We determine the share of Ga replaced by In at which GaSb (zinc blende) has a volume per atom of 34.0 Å³. The tolerance is 0.3 Å³. Calculations use PBEsol as implemented in Quantum ESPRESSO 7.5. Calculations are available only at 0, 25, 50, 75 and 100 %.

We begin with 25 %, which gives 29.9 Å³.

This value is too low. One run does not show the direction, so we try 0 %. It gives 28.4 Å³.

A straight line through the last two runs reaches the target near 93 %. The nearest available setting is 100 %. It gives 34.6 Å³.

The results at 25 % and 100 % bracket the target. The next run uses 75 %, between the two. This yields 33.0 Å³.

No available setting meets the target. The neighbouring settings 75 % and 100 % bracket 34.0 Å³, but both miss the tolerance. 100 % comes closest and gives 34.6 Å³. A straight line between the two results crosses the target near 91 %.

The full sequence of runs is summarized below.

| share replaced (%) | volume per atom (Å³) |
|---|---|
| 25 | 29.9 |
| 0 | 28.4 |
| 100 | 34.6 |
| 75 | 33.0 |